Finding a given degree of spin polarisation near the Fermi level among crystals that contain cobalt

The question is which of 12 crystals that contain cobalt has a degree of spin polarisation near the Fermi level of 59 %, within 3 %. The degree of spin polarisation near the Fermi level is calculated with revTPSS in VASP, one candidate at a time. Before these calculations, each structure was relaxed with r2SCAN.

The candidates are listed below together with their known mean atomic mass.

| candidate | structure | mean atomic mass (u) |
|---|---|---|
| Ti2TaCo6 | C222 | 70.03 |
| CoCuAgIr | P3m1 | 105.64 |
| CoCu2PbSe4 | I-42m | 88.64 |
| Fe3Co3Pt2 | P-4m2 | 91.81 |
| MnCoPd6 | P4/mmm | 94.05 |
| MnFe2CoPt2 | P4/mmm | 102.62 |
| MnCoPt6 | P4/mmm | 160.54 |
| LaCo5 | P6/mmm | 72.26 |
| AlCoCuIr | P3m1 | 85.42 |
| Fe2CoNi3Pt2 | Pmmm | 92.11 |
| CoCu2SnSe4 | I-42m | 77.58 |
| BaSrCo2O6 | P-6m2 | 43.88 |

Earlier results for crystals that contain cobalt point to a tendency for the degree of spin polarisation near the Fermi level to be lower when the mean atomic mass is higher, and the search makes use of this. The crystal CoCuAgIr comes first, and its degree of spin polarisation near the Fermi level turns out to be 43 %. Since the result lies below the target, the next candidate should have a lower mean atomic mass. The crystal CoCu2PbSe4, with 88.64 u, gives 18 %. With CoCu2PbSe4 the value went the wrong way, despite what the mean atomic mass suggested, so more than the mean atomic mass is at work here. Further candidates follow. To bring the result up, a crystal with a lower mean atomic mass is needed, and BaSrCo2O6, with a mean atomic mass of 43.88 u, gives 99 %. By a linear estimate from the last two results, the target corresponds to a mean atomic mass near 65.98 u. The closest remaining candidate is Ti2TaCo6 (70.03 u), which yields 60 %. This result lies within the tolerance, and the crystal is the one sought.